**Finding the strain along [010] under uniaxial stress that gives TaWCN (Cm) a chosen density**

Using CP2K with PBEsol, runs at several values of the strain along [010] under uniaxial stress are made until the density of TaWCN (Cm) is within 0.020 g/cm³ of 15.515 g/cm³. Runs are available only at the following settings: 0, +1.5, +3 and +4.5 %.

The first calculation is done at +3 % and comes out at 15.268 g/cm³. Going to 0 % is the natural next step, because the value is too low and stretching a crystal usually lowers its density. The run at 0 % gives 15.523 g/cm³. That falls within the tolerance, which completes the search in two runs.